**Tuning the mean nearest-neighbour distance of Pb2SeS (single layer) through the biaxial strain in its plane**

Here is our question. At which biaxial strain in its plane does the mean nearest-neighbour distance of Pb2SeS (single layer) reach 2.723 Å, within 0.001 Å? We answer it with PET-MAD-S 1.6 calculations in UPET. Keep in mind that only a few settings are available. They are 0, +0.5, +1 and +2 %.

Let us start with 0 %. The result is 2.726 Å.

The first run sat at one end of the range of settings, and its result came out too high. That leaves settings on one side only. The next run, at +1 %, gives 2.720 Å.

Let us use a straight line through the last two results. It suggests about +0.50 %. The closest setting we can run is +0.5 %. The result there is 2.723 Å.

This is within the tolerance. So the search stops here.